### The minimum direct gap as a selection criterion for crystals of three elements

This experiment searches 13 crystals of three elements for a minimum direct gap of 1.070 eV, allowing 0.200 eV either way. Each candidate is calculated separately with mBJ, using VASP 6.6.1. Lattice and atomic positions were taken from an earlier relaxation carried out with r2SCAN.

As a guide, the mean atomic mass of each candidate, already known, is listed in the following table.

```
candidate  structure  mean atomic mass (u)
LiAuTe4         P2/c                   119
Sr3WO6         Fm-3m                    54
SrZrO3          P4mm                    45
GaIn2Sb3        Imm2                   111
MgMnO2        P2_1/m                    28
MgZn4O5         P3m1                    37
Zr3HfO8         C222                    48
Hf2GeO6         Immm                    58
MgHgO2          R-3m                    64
K2SnF6         Fm-3m                    35
Li2GeO3       Cmc2_1                    22
InAgI2        I4/mcm                   119
Ta3NbN4           C2                    86
```

The choice of candidates is guided by a trend seen in earlier results for crystals of three elements: where the mean atomic mass is higher, the minimum direct gap is mostly smaller. Li2GeO3 is calculated first, and its minimum direct gap is 5.945 eV. Since the value is too high, the next crystal should have a higher mean atomic mass. The choice is Ta3NbN4, at 86 u, and it yields 1.003 eV. This crystal is the one that was looked for, so the search ends here.